Target minimum direct gap of Al3As2P (Cmc2_1): scan over strain along [010] under uniaxial stress

The task was to find the strain along [010] under uniaxial stress at which the minimum direct gap of Al3As2P (Cmc2_1) reached 2.367 eV, within 0.020 eV. This was answered with calculations using HSE06@PBE in GPAW 26.7.0. Structural relaxation had been carried out earlier with PBEsol, and the relaxed structures were used as given. Only the settings -1.5, 0, +1.5 and +3 % were accessible to the calculations.

At 0 %, the first calculation gave 2.724 eV. This came out too high, but one run alone did not show the direction, so a second run followed at -1.5 %, giving 2.728 eV. Because the last step went the wrong way, we ran the calculation at +1.5 % on the other side and obtained 2.564 eV. The last step went the right way but not far enough, so the next run was made further on, at +3 %. It gave 2.377 eV. This met the requirement, and no further runs were made.